### Search over strain along [100] under uniaxial stress for a set mean nearest-neighbour distance in SiGe2Sn (P-4m2)

The question is at what strain along [100] under uniaxial stress the mean nearest-neighbour distance of SiGe2Sn (P-4m2) reaches 2.478 Å, to within 0.001 Å. It is answered by calculations with PBE+D3(BJ) in GPAW 26.7.0. Worth bearing in mind that runs are limited to -3, -2, -1 and 0 %.

First run at 0 %: 2.491 Å. Because stretching a crystal usually moves its atoms apart, and the current value is too high, -2 % is the setting to try next. It gives 2.478 Å. That is within the tolerance of the target, so the search stops here after two runs.